# Tuning the minimum direct gap of TaAsO4 (Cmmm) through the pressure

Our question concerns TaAsO4 (Cmmm): what pressure brings its minimum direct gap to 0.81 eV, give or take 0.01 eV? To find out, we run PBEsol calculations in VASP. For this task, the runs have been set up at 0, 1.5, 3 and 4.5 GPa and at no other settings.

As a starting point we take 0 GPa, and the result is 0.99 eV. Since the first run already sat at an end of the range and came out too high, the search can only move the other way. 1.5 GPa gives 0.93 eV. Fitting a straight line through the last two runs, we expect the target at about 4.5 GPa, so the next run is at 4.5 GPa, the nearest possible setting. It gives 0.82 eV. The result is within the accepted tolerance, so we can stop.